The task: find one of 9 crystals of space group Imm2 whose mean nearest-neighbour distance is 2.74 Å, within 0.02 Å. We calculate candidates one by one with SCAN in VASP. The table gives the known mean atomic mass of each candidate.

| candidate | mean atomic mass (u) |
|---|---|
| TaVP2 | 73.46 |
| TiVP2 | 40.19 |
| In2Te3 | 122.49 |
| In2S3 | 65.16 |
| TaMoN2 | 76.23 |
| B5SbAs2P2 | 38.76 |
| NbVP2 | 51.45 |
| Mg2PbTe2Se | 98.33 |
| In2Se3 | 93.31 |

We draw on earlier results for crystals of space group Imm2. In these, a higher mean atomic mass mostly means a larger mean nearest-neighbour distance. That steers the choice.

1. The search begins with TaMoN2, at a mean nearest-neighbour distance of 2.18 Å.
2. Too low. In2Te3 has a higher mean atomic mass, 122.49 u. Its result is 2.77 Å.
3. Above the target. Next comes Mg2PbTe2Se, with a lower mean atomic mass of 98.33 u. It gives 2.75 Å.

This crystal fits the target of 2.74 Å. We end the search here.